We look for the strain along [11-20] under uniaxial stress at which the volume per atom of Ga4TeSe3 (P3m1) equals 27.61 Å³, allowing a tolerance of 0.02 Å³. The answer comes from calculations with rVV10 in VASP 6.6.1. Keep in mind that runs exist only for 0, +0.75, +1.5 and +2.25 %, so the answer must be one of these settings.

Run one is made at 0 %. It gives 27.32 Å³. The value so far is too low. Since stretching a crystal usually gives it more volume, the next setting to try is +1.5 %, which gives 27.52 Å³.

The last two results, joined by a straight line, reach the target at about +2.18 %. Taking the nearest available setting, +2.25 %, gives 27.62 Å³. Since this lies within the tolerance, the search is finished.